**Finding a crystal with the wanted maximum gap near the Fermi level among point defects in crystals that contain indium**

Which of 14 point defects in crystals that contain indium has a maximum gap near the Fermi level of 1.5 eV, within 0.1 eV? We calculate the maximum gap near the Fermi level one candidate at a time with HSE06 in the unnamed plane-wave code. Earlier calculations give the distance to the site's neighbours of each candidate, listed below.

```
candidate,crystal structure,defect,mean distance to neighbours (Å)
InAs,zinc blende,"Hg-doped, cell of 32 atoms",2.6394
Al3InBAs5,R3m,"Ga-doped, cell of 40 atoms",2.4190
In2Si2O7,C2/m,"Mn-doped, cell of 33 atoms",2.0547
InGaZnO4,R3m,"As-doped, cell of 28 atoms",2.2549
Ga5InBAs7,R3m,5% Be,2.2830
In3CuP2Te2,P-4m2,"Si-doped, cell of 32 atoms",2.5597
Na3InP2O8,C2/m,"Se-doped, cell of 42 atoms",2.1788
Ba2In2O5,Ima2,"Se-doped, cell of 36 atoms",2.5180
InAgSe2O8,C2/m,"S-doped, cell of 48 atoms",2.1061
ZnIn2SnAs4,I-42m,"P-doped, cell of 32 atoms",2.5290
In3AgP2Te2,P-4m2,"Si-doped, cell of 32 atoms",2.5681
InS,Pnnm,6.25% Te,2.8212
In2GeTe,I-42d,"Sb-doped, cell of 32 atoms",2.8344
CuInS2,I-42d,25% Ga,2.3143
```

Earlier results for point defects in crystals that contain indium show that those with a larger distance to the site's neighbours mostly have a smaller maximum gap near the Fermi level, which helps choose where to look next.

Our first calculation is for Si-doped In3AgP2Te2 and gives 0.7 eV. That is too low, so a crystal with a smaller distance to the site's neighbours is next: Ga-doped Al3InBAs5, whose distance to the site's neighbours is 2.4190 Å. It gives 0.5 eV. With Ga-doped Al3InBAs5, the result went the wrong way despite the rule of thumb. The distance to the site's neighbours is not the whole story, but we continue. To raise the result, we choose a crystal with a smaller distance to the site's neighbours, As-doped InGaZnO4 at 2.2549 Å, which gives 2.3 eV. A linear estimate based on the last two results gives a distance to the site's neighbours of roughly 2.3278 Å. Among those left, CuInS2 with 25% Ga is closest at 2.3143 Å. Its result is 1.5 eV. That fits the target of 1.5 eV, so this crystal is the answer.